The question was at which share of Zn replaced by Mg the formation energy of Zn2TeSe (I-42d) would come to -0.76 eV/atom, with a tolerance of 0.02 eV/atom. Calculations with PBEsol in the unnamed plane-wave code were used to answer it. Runs could be carried out only at 0, 25, 50, 75 and 100 %.

The search began with a run at 75 % and a result of -0.88 eV/atom. Because the value was too low and one run could not tell the direction, the next run was placed at 25 %. It gave -0.63 eV/atom. A straight line through the last two runs reached the target at about 51 %. The nearest available setting was 50 %, which gave -0.76 eV/atom. This met the requirement, and no further runs were made.